Question: at which biaxial strain in the (001) plane does the density of TiWO4 (Pmn2_1) come to 7.575 g/cm³, within 0.010 g/cm³? I answer it with r2SCAN calculations in VASP 6.6.1. Runs are possible at -2, -1, 0, +1 and +2 % only.

First run, at 0 %: 7.537 g/cm³. The value so far is too low. Since stretching a crystal usually lowers its density, I moved to -2 %, which gave 7.666 g/cm³.

A linear estimate gives about -0.6 %. I take -1 %, the nearest setting, and get 7.598 g/cm³. The search ends without a match. -1 % and 0 % are neighbouring settings whose results bracket 7.575 g/cm³, yet both miss the tolerance. I keep -1 % as the closest, at 7.598 g/cm³. Interpolating linearly, 7.575 g/cm³ would be reached at about -0.6 %.

The table lists every run so far, in the order of execution.

```json
[
  {"strain (%)": 0, "density (g/cm³)": 7.537},
  {"strain (%)": -2, "density (g/cm³)": 7.666},
  {"strain (%)": -1, "density (g/cm³)": 7.598}
]
```